Setting thickness of a film with (001) faces to reach a given minimum direct gap in SiO2 (P4_12_12)

At which thickness of a film with (001) faces does SiO2 (P4_12_12) have a minimum direct gap of 3.61 eV, within 0.02 eV? To be answered by PBE calculations in VASP. Runs are available only at 5.3, 7.1, 8.8 and 10.6 Å.

The first calculation, at 7.1 Å, gives 3.55 eV. Too low. One run does not show the direction, so a second run at 5.3 Å: 3.36 eV.

Wrong direction. Next at 8.8 Å, on the other side: 3.62 eV. The result is close enough to 3.61 eV. Search ends.